Which of 10 crystals of space group P4/mmm has an entropy at 298 K of 31.54 J/(K·mol of atoms), within 0.60 J/(K·mol of atoms)? The entropy at 298 K is calculated for one candidate at a time with PBEsol in VASP 6.6.1.

The volume per atom of each candidate has been calculated before. The table that follows reports these results.

```
candidate  volume per atom (Å³)
NbW3                     16.064
AuPt                     15.984
Mg4SiGe                  21.252
BaSrTe2                  39.204
Mg4SiPb                  23.642
ScAlRh2                  14.571
BaSrCl4                  29.778
Mg4SiSn                  23.223
NiRu                     11.912
Mg2AgAu                  17.406
```

The choice is guided by a trend seen in earlier results for crystals of space group P4/mmm. In these, the entropy at 298 K is mostly higher where the volume per atom is larger.

A first calculation for Mg4SiGe gives an entropy at 298 K of 27.63 J/(K·mol of atoms).

The result falls short of the target. We therefore turn to Mg4SiPb, whose volume per atom of 23.642 Å³ is larger. Its value is 31.98 J/(K·mol of atoms).

The result falls within the tolerance around the target. This crystal is therefore the one looked for, found after two runs.